We want the mean nearest-neighbour distance of Ca2ZnN2 (I4/mmm) to be 2.0243 Å, give or take 0.0030 Å. The setting we change is the pressure. Each run is a PET-OMAD-S calculation in UPET. Keep the available settings in mind. They are 0, 4, 8 and 16 GPa, and nothing in between.

We start at 0 GPa. The result is 2.0412 Å. The last value was too high. Since pressure usually brings the atoms closer together, the right move is toward 8 GPa. The result there is 2.0099 Å.

From the last two runs, a linear estimate puts the target at about 4.3 GPa. We take 4 GPa, the closest available. It gives 2.0255 Å. This is close enough to the target of 2.0243 Å, and we stop after three runs.